My question here is which of 8 crystals that contain magnesium reaches an effective electron mass of 0.127 mₑ, with a tolerance of 0.006 mₑ. I answered it by calculating candidates one after another with r2SCAN+D4 in the unnamed plane-wave code. The crystal structures used here had previously been relaxed with r2SCAN.

The table below gives the band gap for each candidate, as obtained in earlier calculations.

| candidate | band gap (eV) |
|---|---|
| MgZn4O5 (C2/m) | 2.1 |
| Mg4ZnHgSe2S4 (Cm) | 2.0 |
| MgZnO2 (P3m1) | 3.0 |
| Mg5HgSe2S4 (Cm) | 2.1 |
| Mg3Zn2HgSe2S4 (Cm) | 1.8 |
| Mg5Zn2O7 (C2/m) | 3.7 |
| Mg2ZnCd2HgTe6 (P1) | 1.4 |
| MgZn4HgSe2S4 (Cm) | 1.5 |

For crystals that contain magnesium, previous results indicate that the effective electron mass is mostly larger when the band gap is larger. This tells me which candidate to take next. The search starts with Mg5Zn2O7. Its effective electron mass is 0.339 mₑ. Too high. The next choice is therefore Mg2ZnCd2HgTe6, with a smaller band gap of 1.4 eV. Its result is 0.123 mₑ. That matches the target of 0.127 mₑ, and the search among the crystals is complete.